Which of the crystals that contain nitrogen has the wanted elastic constant C33

The search covers 15 crystals that contain nitrogen. The goal is an elastic constant C33 of 394.0 GPa, within 20.0 GPa. Each candidate is calculated in turn with PET-OMAD-S in UPET 0.3.1. Earlier calculations give the formation energy for each candidate. They are listed below.

<table>
<tr><th>candidate</th><th>formation energy (eV/atom)</th></tr>
<tr><td>ZrTaN2 (P-6m2)</td><td>−1.645</td></tr>
<tr><td>GaBSbN3 (P3m1)</td><td>0.054</td></tr>
<tr><td>YAlIn2N4 (I4/mmm)</td><td>−0.607</td></tr>
<tr><td>Al3InN4 (I4/mmm)</td><td>−0.822</td></tr>
<tr><td>Ga4SbPN2 (I-42m)</td><td>−0.073</td></tr>
<tr><td>Ga3InSb3N (R3m)</td><td>0.033</td></tr>
<tr><td>ScAlIn2N4 (R-3m)</td><td>−0.692</td></tr>
<tr><td>KAu3IN (P3m1)</td><td>0.141</td></tr>
<tr><td>NaCa6LiN2 (P-6m2)</td><td>−0.500</td></tr>
<tr><td>HfTi4N5 (R-3m)</td><td>−1.941</td></tr>
<tr><td>KN3 (P4/mmm)</td><td>−0.243</td></tr>
<tr><td>Ba3AgN (P6_3/mmc)</td><td>−0.304</td></tr>
<tr><td>Sc5AlN6 (P31m)</td><td>−1.826</td></tr>
<tr><td>Nb4CN4 (I4/m)</td><td>−0.993</td></tr>
<tr><td>WMo3N4 (P-6m2)</td><td>−0.588</td></tr>
</table>

The candidates are crystals that contain nitrogen. In earlier results for such crystals, a higher formation energy mostly went with a lower elastic constant C33. This rule guides the search.

GaBSbN3 goes first and gives 307.1 GPa. The value is too low. So the next pick is KN3, whose formation energy is lower, at −0.243 eV/atom. It gives 87.2 GPa. The result for KN3 moved away from the target, against the rule of thumb. So the formation energy is not all that counts. The search goes on. Since we are below the target, we look for a lower formation energy. For Nb4CN4 it is −0.993 eV/atom, and the result is 637.0 GPa. A linear estimate from the last two results gives a formation energy of about −0.662 eV/atom. The nearest remaining candidate is ScAlIn2N4, with −0.692 eV/atom. Its result is 404.1 GPa. This crystal is the one sought. No further candidates need checking.